This section determines the uniaxial strain along z at which GaP (zinc blende) attains a volume per atom of 21.03 Å³, with a tolerance of 0.02 Å³. All runs use PBE in the unnamed plane-wave code. The settings open to calculation are -3, -2.5, -1.5, 0, +0.5, +1, +1.5, +2, +2.5 and +3 %.

The first run, at 0 %, gives 20.86 Å³.

At this stage the value is too low. Because stretching a crystal usually gives it more volume, the search moves to +2 %. The result is 21.28 Å³.

By a linear estimate, the target lies at about +0.81 %. The closest setting we can use is +1 %, which gives 21.07 Å³.

The target is enclosed by the runs at 0 % and +1 %. At +0.5 %, inside that range, the value is 20.97 Å³.

The search ends without a setting that meets the tolerance. The target of 21.03 Å³ is bracketed by the results for +0.5 % and +1 %, which are neighbours. Of these, +1 % comes closest, with 21.07 Å³. Between the two results, a straight line meets the target near +0.80 %.